## How the strain along [001] under uniaxial stress was adjusted to set the volume per atom of HfN (rock salt)

Our goal was a volume per atom of 11.48 Å³, within 0.01 Å³, for HfN (rock salt). The question was which strain along [001] under uniaxial stress gave this, and we found out by calculation with PBEsol in the unnamed code. We could only run calculations at 0, +1, +2 and +3 %, so we limited the search to these settings.

We started at 0 % and got 11.40 Å³. We were too low at this stage. Since stretching a crystal usually gives it more volume, we moved to +1 %, on the side that should correct this. That run gave 11.48 Å³. Since this was close enough to the target of 11.48 Å³, no further runs were needed.